# Screening crystals of space group R3c for a target band gap

The task is to find, among 8 crystals of space group R3c, a crystal whose band gap is 0.610 eV, with a tolerance of 0.100 eV. Each candidate is calculated in turn using AM05 in VASP. The crystal structures had been relaxed beforehand with another method, PBE. The mean atomic mass of each candidate is known already. The values are these:

| candidate | mean atomic mass (u) |
|---|---|
| LiNbO3 | 29.6 |
| Ag3BiSe3 | 109.9 |
| Ag3PSe3 | 84.5 |
| Ag3AsSe3 | 90.8 |
| LiTaO3 | 47.2 |
| ScAlO3 | 24.0 |
| Ag3SbSe3 | 97.5 |
| NaNbO3 | 32.8 |

Among crystals of space group R3c, a higher mean atomic mass has mostly gone together with a smaller band gap in earlier results, and this is used to choose among the candidates.

We start with LiNbO3. Its band gap is 3.479 eV. As the result lies above the target, the next choice is Ag3AsSe3, with a higher mean atomic mass of 90.8 u. It gives 0.837 eV. Assuming a straight line through the last two results gives an estimated mean atomic mass of 96.1 u. Of the candidates still open, Ag3SbSe3, with 97.5 u, is closest. It gives 0.599 eV. That matches the target, 0.610 eV, and the search ends here.